## Finding the strain along [100] under uniaxial stress that gives Zn3HgSe2S2 (Cm) a target uniaxial stress

The uniaxial stress of Zn3HgSe2S2 (Cm) should come to −1.2 GPa, within 0.1 GPa. Runs with PBEsol in Quantum ESPRESSO search for the strain along [100] under uniaxial stress that gives it. Settings are limited to -1.5, -0.75, +0.75 and +1.5 %.

The search starts at −0.75 %, which gives −0.6 GPa.

More stretching needs more tensile stress. With the current value too high, the next setting is −1.5 %, which yields −1.2 GPa. This is within tolerance of the target, so the search ends.